# Matching a set electron affinity within a group of films with (110) faces that contain iodine

Calculations with PBEsol in VASP search 12 films with (110) faces that contain iodine for an electron affinity of 2.06 eV, within 0.10 eV. One candidate is calculated at a time. Earlier calculations provide the band gap of all candidates. They are collected in the table below.

| candidate | crystal structure | film | band gap (eV) |
|---|---|---|---|
| Cs2NaScI6(110) | Fm-3m | 16.8 Å | 2.15 |
| Li3Ag2I5(110) | – | 10 Å, Ag at the surface | 1.70 |
| CsTlICl(110) | P4mm | 3.4 Å | 2.81 |
| Na3Ag2I5(110) | – | 11 Å, Ag at the surface | 1.73 |
| CuI(110) | zinc blende | 4.2 Å | 1.96 |
| AgI(110) | rock salt | 10.6 Å | 0.44 |
| RbI(110) | CsCl type | 9.2 Å | 3.12 |
| LiI(110) | rock salt | 10.5 Å | 3.58 |
| Cs2RbI3(110) | I4/mmm | 7.5 Å | 3.96 |
| Na2Li3I5(110) | – | 10 Å, Na at the surface | 3.21 |
| Li3ICl2(110) | I4/mmm | 8.2 Å | 4.90 |
| CsI(110) | CsCl type | 9.6 Å | 3.36 |

In films with (110) faces that contain iodine, the band gap and the electron affinity mostly move in opposite directions, as earlier results show. Those with a larger band gap thus tend to have a smaller electron affinity. This guided the search. The search starts with AgI(110). The result is 4.64 eV. This exceeds the target. RbI(110) is chosen next, since its band gap of 3.12 eV is larger. The result is 1.80 eV. A straight line through the last two results puts the target at a band gap of about 2.87 eV. Of the remaining candidates, CsTlICl(110) comes nearest, with 2.81 eV. It gives 2.03 eV. This is the crystal that was looked for. No further crystals were checked.